### Search for a specified mean nearest-neighbour distance among crystals of four elements

The objective is to find, among 8 crystals of four elements, a crystal whose mean nearest-neighbour distance is 2.458 Å within 0.010 Å. Each candidate is calculated separately with PBEsol in the unnamed plane-wave code. For all candidates, the mean atomic mass is available in advance, as given in the following table.

```
candidate	mean atomic mass (u)
ZnHg2SeS2 (P1)	101.61
CdCu2SiS4 (I-4)	49.48
Ba3ZrHf2O9 (P4/mmm)	66.95
YScPt2Bi2 (P-4m2)	157.00
CeCu2SiGe (I4mm)	73.59
Cu2HgSiSe4 (I-42m)	83.96
KNa2AgO2 (I4mm)	37.49
HfNbV2N4 (P-6m2)	53.66
```

The selection relies on a trend seen in earlier results for crystals of four elements: those with a higher mean atomic mass mostly have a larger mean nearest-neighbour distance.

1. Starting with Ba3ZrHf2O9, the calculation yields a mean nearest-neighbour distance of 2.253 Å.
2. Since the result falls short of the target, the next candidate should have a higher mean atomic mass. This is ZnHg2SeS2 (101.61 u), which gives 2.414 Å.
3. To raise the result, the next crystal has a higher mean atomic mass: YScPt2Bi2, at 157.00 u. Its calculation gives 2.824 Å.

The search is closed without a match. Based on the results obtained and the rule used to guide the search, the desired crystal should have a mean atomic mass between 101.61 u and 157.00 u, but none of the remaining candidates falls in that range. The closest result was that of ZnHg2SeS2, at 2.414 Å.